At which strain along [001] under uniaxial stress does the minimum direct gap of SrZrTiPbO6 (P4mm) come to 2.31 eV, within 0.01 eV? I settle this with PBEsol calculations in VASP 6.6.1. My calculations are restricted to the settings -3, -1.5, 0, +1.5 and +3 %, so I cannot evaluate any value in between.

The first run, at 0 %, gives 2.26 eV. The value is too low, but I do not yet know the direction. At +1.5 %, I obtain 2.31 eV. With this the target is met, and I close the search after two runs.